A crystal with a chosen maximum zone-centre phonon frequency without LO shift among crystals that contain lead

Candidates from a set of 15 crystals that contain lead are calculated one at a time with PET-OMAD-S in UPET 0.3.1, until one shows a maximum zone-centre phonon frequency without LO shift of 525 cm⁻¹ within 50 cm⁻¹. Each candidate's mean atomic mass, known in advance, appears in the table below.

```
candidate	structure	mean atomic mass (u)
Li2AlPb	P4/mmm	62.02
BaPbO3	Imma	78.51
Hg4SiPbP4	Amm2	116.15
Tl2PbSe3	C2/m	142.15
Ca3PbO	Pm-3m	68.69
Si2SnPbC2	P3m1	67.68
Cs2PbI5Br	I4mm	131.94
CdPbSe2	Cm	119.39
Pb2SeS	C2/m	131.36
CdSnPbS3	I4mm	89.08
Zn4PbSe2S3	I4mm	72.28
Si5Pb	P2/m	57.94
Ge7Pb5	P3	128.70
HgPb2H6	I4/mmm	69.00
MgPbC2N4	C2/m	38.94
```

Earlier results for crystals that contain lead show that those with a higher mean atomic mass mostly have a lower maximum zone-centre phonon frequency without LO shift, and this trend guides the choice among the candidates.

For Ca3PbO, the first candidate, we obtain a maximum zone-centre phonon frequency without LO shift of 280 cm⁻¹.

This is too low, so we turn to a crystal with a lower mean atomic mass: Li2AlPb, with 62.02 u, gives 343 cm⁻¹.

A linear estimate from the last two points suggests a mean atomic mass near 42.75 u. The closest remaining candidate is MgPbC2N4, at 38.94 u, giving 2009 cm⁻¹.

The straight line through the last two results meets the target at a mean atomic mass of about 59.50 u, so Si5Pb, with 57.94 u, comes next. It gives 479 cm⁻¹.

With this result, the search finds the crystal that matches the target of 525 cm⁻¹.